We require a crystal, from 9 crystals that contain zinc, whose minimum direct gap is 5.00 eV (tolerance 0.20 eV). Each candidate is calculated in turn with the unnamed plane-wave code at the HSE06 level. The table below lists the formation energy of every candidate, as obtained in earlier calculations.

```
candidate,structure,formation energy (eV/atom)
Zn2GaAgTe4,I-42m,-0.506
Sr2ZnWO6,I4/m,-2.502
Y2ZnNiO6,R-3,-2.351
ZnAl4As4Se,R3m,-0.672
Zn3CdSe4,Cm,-0.829
ZnGeAs2,I-42d,-0.240
ZrTiZn2O6,R3,-2.589
ZnO,R3m,-1.540
Zn2HgTe3,I2_12_12_1,-0.352
```

Among crystals that contain zinc, a higher formation energy has generally gone with a smaller minimum direct gap in earlier results, and the search is steered accordingly.

1. Starting with Zn2GaAgTe4, the minimum direct gap comes out at 1.62 eV.
2. Next comes ZrTiZn2O6, chosen for its lower formation energy of -2.589 eV/atom because the last result was too low, and it yields 5.03 eV.

That identifies the crystal sought. The search is complete after two runs.